Our task concerns Li2S (antifluorite). We look for the share of Li replaced by Na at which its entropy at 298 K is 25.3 J/(K·mol of atoms), within 0.6 J/(K·mol of atoms). The calculations use PET-OMAD-S and run in UPET 0.3.1. Only the following settings can be chosen for a run: 0, 25, 50, 87.5 and 100 %.

Let us start with 100 %. The result is 32.5 J/(K·mol of atoms).

The first run sat at one end of the range of settings, and its result came out too high. That leaves settings on one side only. The next run, at 87.5 %, gives 31.3 J/(K·mol of atoms).

Draw a straight line through the last two runs. It reaches the target at about 25 %. The nearest available setting is 25 %, which gives 25.2 J/(K·mol of atoms).

We have hit the target within the tolerance. The search is over.